Among 11 crystals of space group P2_1/c, a shear modulus of 60.8 GPa, within 3.0 GPa, is sought. Each candidate is calculated in turn with PET-OMat-S in UPET. For each candidate, the mean nearest-neighbour distance from earlier calculations is:

| candidate | mean nearest-neighbour distance (Å) |
|---|---|
| ZrO2 | 2.10 |
| YNbO4 | 2.04 |
| IrMoO4 | 2.00 |
| MgNiTe4 | 2.68 |
| SrVAs2 | 2.56 |
| MnTeSe | 2.47 |
| La2SnPbS6 | 2.69 |
| TiO2 | 1.91 |
| HfO2 | 2.08 |
| GaIr2Ge | 2.52 |
| SrSnS2 | 2.75 |

Among crystals of space group P2_1/c, those with a larger mean nearest-neighbour distance have mostly had a lower shear modulus in earlier results, and the search uses this.

First candidate: IrMoO4. Its shear modulus comes out as 85.4 GPa. Too high. Next is a crystal with a larger mean nearest-neighbour distance: ZrO2, at 2.10 Å. It gives 81.6 GPa. Following a linear estimate, the target should lie at a mean nearest-neighbour distance of about 2.65 Å. No remaining crystal is closer to this than MgNiTe4, at 2.68 Å. Its result is 22.2 GPa. The value falls short of the target, so the next candidate has a smaller mean nearest-neighbour distance. MnTeSe, at 2.47 Å, gives 59.4 GPa. This meets the target within the tolerance, so the search ends here with this crystal.